## Which share of Hf replaced by Zr brings the volume per atom of HfNbN2 (P-6m2) to a set value?

You vary the share of Hf replaced by Zr for HfNbN2 (P-6m2) until its volume per atom comes to 11.30 Å³ within 0.01 Å³. The calculations run in VASP with r2SCAN. You can run the calculation only at 0, 25, 50, 75 and 100 %.

The first run, at 75 %, gives 11.24 Å³. This lies too low. To learn which way the value moves, a second run at 100 % follows, giving 11.30 Å³. The value is within the tolerance, and the search ends after two runs.